This search covers 12 crystals of space group I4_1/amd that contain oxygen. The goal is a minimum direct gap of 5.440 eV within 0.200 eV, and we calculate candidates one at a time using r2SCAN+rVV10 in VASP 6.6.1. For the structures, we relied on a prior relaxation with r2SCAN. The following table gives the known mean atomic mass of each candidate.

```
candidate,mean atomic mass (u)
ZrO2,41.1
CaAg2O2,57.6
LiGaO2,27.2
SrAg2O2,67.1
BaAg2O2,77.0
ZrSiO4,30.6
TiO2,26.6
LiAlO2,16.5
LiInO2,38.4
Ag2PbO2,91.0
BiVO4,54.0
LiLuO2,53.5
```

Past results for crystals of space group I4_1/amd that contain oxygen point the way: a higher mean atomic mass has mostly come with a smaller minimum direct gap, and the choice follows from that. Our first calculation is for CaAg2O2 and gives 1.618 eV. That is too low, so a crystal with a lower mean atomic mass is next: LiAlO2, whose mean atomic mass is 16.5 u. It gives 7.425 eV. Drawing a straight line through the last two points, the target should sit at a mean atomic mass near 30.5 u. The closest remaining candidate is ZrSiO4 at 30.6 u, which gives 5.456 eV. This is the crystal we were looking for, so the search stops here.